Finding the biaxial strain in the (0001) plane that gives ZnCdSeS (P3m1) the wanted minimum direct gap

Here the target is a minimum direct gap of 0.39 eV for ZnCdSeS (P3m1), within 0.01 eV, and the quantity we vary is the biaxial strain in the (0001) plane. Calculations are done with PBEsol in GPAW. Keep in mind that calculations are available only at -3, -2, -1 and 0 %, so the answer has to be one of these settings.

We start at 0 % and obtain 0.46 eV. Result of the first run, at an extreme setting: too high. Settings on one side are therefore excluded, and -2 % is run next. It gives 0.30 eV. A linear estimate from the last two points puts the target near -0.9 %. We take the closest setting, -1 %, and obtain 0.39 eV. At -1 % we obtain 0.39 eV, which is close enough to 0.39 eV. The search took three runs.